### Screening crystals that contain indium for a chosen value of bulk modulus

We search 11 crystals that contain indium for a bulk modulus of 26.9 GPa, within 1.0 GPa, calculating one candidate at a time with PBE+D3(BJ) in VASP.

From earlier calculations, the volume per atom of each candidate is already known, and the values are listed below.

| candidate | structure | volume per atom (Å³) |
|---|---|---|
| InSe | C2/m | 25.9 |
| InP | R-3m | 25.7 |
| Ga3InSe3S | P3m1 | 24.8 |
| Ga2In2TeSe3 | P3m1 | 28.4 |
| In4Te2SeS | Cm | 31.5 |
| InS | C2/m | 23.0 |
| InSbI3Cl3 | P3 | 34.4 |
| In2SeS | P2_1/m | 24.6 |
| In2S3 | P-3m1 | 22.5 |
| InBAsN | P-6m2 | 18.3 |
| In2SeS | P-6m2 | 27.9 |

For crystals that contain indium, earlier results indicate that the volume per atom and the bulk modulus mostly move in opposite directions, with a larger volume per atom going with a lower bulk modulus. We let this guide the search.

For the first candidate, InP, the calculation gives 58.1 GPa.

That is too high, so the next candidate should have a larger volume per atom: InSbI3Cl3, with 34.4 Å³, which gives 11.4 GPa.

Taking the last two results as points on a straight line places the target at a volume per atom near 31.5 Å³. With 31.5 Å³, In4Te2SeS is the nearest remaining candidate. It gives 24.8 GPa.

Since the result is below the target, we turn to a crystal with a smaller volume per atom, namely Ga2In2TeSe3 (28.4 Å³). It gives 27.6 GPa.

This is the crystal we were looking for, so the search ends here after four runs.